The task: find, among 10 crystals of space group Cmmm that contain oxygen, a crystal whose longitudinal speed of sound is 9.01 km/s within 0.20 km/s. We run MACE-MPA-0 in MACE, one candidate at a time.

We already have the mean nearest-neighbour distance for all candidates from earlier calculations. Here they are.

| candidate | mean nearest-neighbour distance (Å) |
|---|---|
| YNbO4 | 2.050 |
| Pt2PbO3 | 2.135 |
| NbAlO4 | 1.958 |
| ScSbO4 | 2.020 |
| TiSiGe2O8 | 1.854 |
| Y4TeSeO4 | 2.466 |
| TaSeO | 2.239 |
| TaSO | 2.194 |
| Ba2CaNb3O9 | 2.213 |
| CrIn2TeO8 | 1.964 |

We can use what is known for crystals of space group Cmmm that contain oxygen. In earlier results, those with a larger mean nearest-neighbour distance mostly had a lower longitudinal speed of sound, so that is how we pick.

The first candidate is TaSeO, and its longitudinal speed of sound comes out as 4.91 km/s.

Too low. We move to a smaller mean nearest-neighbour distance and take TiSiGe2O8, with 1.854 Å, which gives 8.89 km/s.

So this crystal is the one we were looking for.